To find the biaxial strain in the (001) plane that brings the density of Sr2HfRuO6 (I4/m) to 6.72 g/cm³ (tolerance 0.01 g/cm³), we ran a series of MACE-MPA-0 calculations in MACE. Within this study, runs can be made at -1, 0, +1 and +2 % and at no other setting.

Our initial setting of −1 % gives 6.98 g/cm³. At this stage the result was too high. It is known that stretching a crystal usually lowers its density, so 0 % was chosen next, giving 6.89 g/cm³. Linear estimation from the last two results places the target near +1.9 %, so we ran +2 %, which yields 6.72 g/cm³. No further settings were tried, as this value falls within the tolerance. The search thus required three runs.